Problem: 10 crystals that contain molybdenum are candidates for a shear modulus of 173 GPa, within 5 GPa. We calculate them one by one with PET-OMat-S in UPET.

Below, formation energy for each candidate, taken from earlier calculations.

```json
[
  {"candidate": "Ta2MoC3", "structure": "I4/mmm", "formation energy (eV/atom)": -0.387},
  {"candidate": "Zr2CrMo5N8", "structure": "P2/m", "formation energy (eV/atom)": -0.684},
  {"candidate": "TiCo4Mo", "structure": "Pmma", "formation energy (eV/atom)": -0.136},
  {"candidate": "Ta3Mo5", "structure": "Im-3m", "formation energy (eV/atom)": -0.146},
  {"candidate": "HfTiMo2Si4", "structure": "C2/m", "formation energy (eV/atom)": -0.358},
  {"candidate": "CrMoBi4", "structure": "P2", "formation energy (eV/atom)": 0.428},
  {"candidate": "Nb2MoSi5Ge", "structure": "Cm", "formation energy (eV/atom)": -0.401},
  {"candidate": "WMo3N4", "structure": "C2/m", "formation energy (eV/atom)": -0.434},
  {"candidate": "NiPtMo", "structure": "Imm2", "formation energy (eV/atom)": -0.256},
  {"candidate": "NbCr2Al2MoC2", "structure": "P3m1", "formation energy (eV/atom)": -0.254}
]
```

Use the trend found earlier for crystals that contain molybdenum: a higher formation energy mostly means a lower shear modulus. The first candidate is Ta3Mo5, with a shear modulus of 77 GPa. To bring the value up, we choose a lower formation energy. Zr2CrMo5N8 has -0.684 eV/atom and gives 171 GPa. This is the crystal sought, found after two runs.